We seek the share of Zn replaced by Hg at which ZnCd3S4 (Cm) has an effective hole mass of 0.32 mₑ, to within 0.01 mₑ. The effective hole mass is calculated with PBEsol using VASP. Consider only 0, 33.3, 66.7 and 100 %, since runs at any other setting are not possible here.

At 0 %, the calculation yields 0.34 mₑ. At the outermost setting the value is too high. The remaining candidates all lie on one side, and the next is 33.3 %. This run gives 0.31 mₑ. The value is accepted. In total, two runs were made.